### Selecting a crystal by minimum direct gap from crystals that contain silicon

Candidates come from a set of 12 crystals that contain silicon, and PBE calculations in CP2K give the minimum direct gap of each in turn until one reaches 2.66 eV, within 0.10 eV. A relaxation with PBEsol precedes these calculations and supplies the crystal structures.

Below, each candidate appears with its known mean atomic mass.

<table>
<tr><th>candidate</th><th>structure</th><th>mean atomic mass (u)</th></tr>
<tr><td>Si5SnC6</td><td>Pm</td><td>28</td></tr>
<tr><td>MgSiN2</td><td>I-42d</td><td>20</td></tr>
<tr><td>CdSiH2O4</td><td>Pm</td><td>26</td></tr>
<tr><td>Si3GeO8</td><td>Fmm2</td><td>24</td></tr>
<tr><td>LuScSi2O7</td><td>C2</td><td>35</td></tr>
<tr><td>SnSiO3</td><td>R-3</td><td>39</td></tr>
<tr><td>SiGe2SnO8</td><td>Cmmm</td><td>35</td></tr>
<tr><td>ZrTiSi2O8</td><td>I-4m2</td><td>27</td></tr>
<tr><td>HfTi2SiO8</td><td>Pmmm</td><td>36</td></tr>
<tr><td>Si2CO6</td><td>C222</td><td>18</td></tr>
<tr><td>Si2Ge</td><td>C2/m</td><td>43</td></tr>
<tr><td>Si3GeO8</td><td>Immm</td><td>24</td></tr>
</table>

Earlier results for crystals that contain silicon show that those with a higher mean atomic mass mostly have a smaller minimum direct gap. This guides the choice of the next candidate.

1. The search begins with Si3GeO8 (Immm). Its minimum direct gap comes out at 3.68 eV.
2. Since the value is too high, the next choice is Si5SnC6, with a higher mean atomic mass of 28 u. The calculation returns 1.30 eV.
3. From a straight line through the two latest points, the target lies at a mean atomic mass of about 26 u. Among the rest, CdSiH2O4 with 26 u is closest. It returns 2.61 eV.

This crystal matches the target of 2.66 eV, so no further candidate is needed.